### A crystal with a given minimum direct gap among crystals that contain indium

Task: find which of 9 crystals that contain indium has a minimum direct gap of 1.1 eV within 0.1 eV, calculating the minimum direct gap with PBE in Quantum ESPRESSO 7.5 for one candidate at a time.

From earlier calculations, the candidates have the following formation energies.

```
candidate    structure  formation energy (eV/atom)
HfIn2GeO7           Cm                      −2.071
Sc2GaInN4        P-42m                      −0.856
InP3O9              Cc                      −2.056
ScIn3N4          P-43m                      −0.315
K2In2IBr2Cl       P4mm                      −1.205
Al2InSbAs2          Cm                      −0.304
Sc3AlInN5          R3m                      −1.256
Y2Hf2InN5         R-3m                      −1.378
AlGaIn4P6           Pm                      −0.313
```

In earlier results for crystals that contain indium, formation energies and minimum direct gaps mostly move in opposite directions, a higher formation energy going with a smaller minimum direct gap. This guides the choice. For K2In2IBr2Cl, tried first, the minimum direct gap comes out at 2.5 eV. Above the target, so a higher formation energy is needed: ScIn3N4, at −0.315 eV/atom, gives 1.1 eV. This matches 1.1 eV within the tolerance, so this crystal is the one looked for.